### Finding the strain along [0001] under uniaxial stress that gives ScAl3C3 (P6_3/mmc) a chosen minimum optical phonon frequency

This search looks for the strain along [0001] under uniaxial stress that gives ScAl3C3 (P6_3/mmc) a minimum optical phonon frequency of 72.79 cm⁻¹, to within 0.60 cm⁻¹. Each run is a PBEsol calculation in VASP 6.6.1. Calculations are available only at -1, -0.5, 0, +0.5 and +1 %.

The first run is made at 0 %. The result is 69.83 cm⁻¹. This lies below the target. To find the direction, a run at −1 % follows. It yields 64.25 cm⁻¹.

The last two runs define a straight line. It meets the target at about +0.53 %. The next run is at +0.5 %, the nearest setting. The result is 72.63 cm⁻¹. The result lies within the tolerance. No further runs were needed.